### Crystals of space group I4/mcm that contain tellurium: screening by maximum zone-centre phonon frequency without LO shift

Among 10 crystals of space group I4/mcm that contain tellurium, the one with a maximum zone-centre phonon frequency without LO shift of 211.66 cm⁻¹, within 2.00 cm⁻¹, is sought. Candidates are calculated one after another with PET-OMAD-S, using UPET 0.3.1.

Earlier calculations give the following values of mean nearest-neighbour distance for the candidates.

| candidate | mean nearest-neighbour distance (Å) |
|---|---|
| K4PbTe3 | 3.253 |
| InTe | 2.999 |
| InTlTe2 | 3.008 |
| ZnSnTe2 | 3.058 |
| BaTe2 | 3.052 |
| AlInTe2 | 2.818 |
| GaInTe2 | 2.830 |
| RbInTe2 | 3.038 |
| KInTe2 | 3.028 |
| ZnGeTe2 | 2.858 |

Earlier results for crystals of space group I4/mcm that contain tellurium show that a larger mean nearest-neighbour distance mostly goes with a lower maximum zone-centre phonon frequency without LO shift. This tendency guided the choice of candidates. For the first candidate, InTlTe2, the maximum zone-centre phonon frequency without LO shift comes out as 182.49 cm⁻¹. To raise the result, a candidate with a smaller mean nearest-neighbour distance is selected: InTe (2.999 Å), giving 182.34 cm⁻¹. Contrary to the rule of thumb, InTe gives a value further from the target. The mean nearest-neighbour distance is therefore not the sole factor, and the search goes on. To raise the result, a candidate with a smaller mean nearest-neighbour distance is selected: ZnGeTe2 (2.858 Å), giving 190.70 cm⁻¹. Since the result is too low, AlInTe2 is chosen next for its smaller mean nearest-neighbour distance of 2.818 Å. Its calculated value is 324.99 cm⁻¹. A straight line through the last two results puts the target at a mean nearest-neighbour distance of about 2.852 Å. Of the remaining candidates, GaInTe2 comes nearest, with 2.830 Å, and gives 211.74 cm⁻¹. Its value lies within the tolerance, and it is thus the crystal sought.